### Screening crystals of two elements for a chosen density

Which of 9 crystals of two elements reaches a density of 4.8 g/cm³, within 0.2 g/cm³? Each candidate is calculated in turn with r2SCAN in VASP. Already known for each candidate is the mean atomic mass, listed as follows.

| candidate | mean atomic mass (u) |
|---|---|
| AuSb2 (Pa-3) | 146.8 |
| CoO (zinc blende) | 37.5 |
| Si2B3 (P-3m1) | 17.7 |
| SnSe2 (P4_2/mnm) | 92.2 |
| SiC (P1) | 20.0 |
| Al2Ru (Pn-3m) | 51.7 |
| CdF2 (CdI2 type) | 50.1 |
| PbSe2 (rutile) | 121.7 |
| SnO2 (P4_2/nmc) | 50.2 |

In crystals of two elements, as earlier results show, the density mostly rises with the mean atomic mass, being higher where the mean atomic mass is higher, and the choice follows this.

1. The search starts with AuSb2, which gives 9.6 g/cm³.
2. Since the result is too high, CoO is taken next, with its lower mean atomic mass of 37.5 u. It gives 6.2 g/cm³.
3. Since the result lies above the target, the next candidate should have a lower mean atomic mass. The choice is Si2B3 (17.7 u), giving 3.2 g/cm³.
4. A straight line through the two latest results suggests a mean atomic mass near 28.3 u. The remaining crystal closest to it is SiC (20.0 u), with a result of 3.2 g/cm³.

After four runs, the search closes without a match. The guiding rule and the data gathered point to a mean atomic mass between 20.0 u and 37.5 u, but none of the remaining candidates lies there. The nearest value obtained was that of CoO, at 6.2 g/cm³.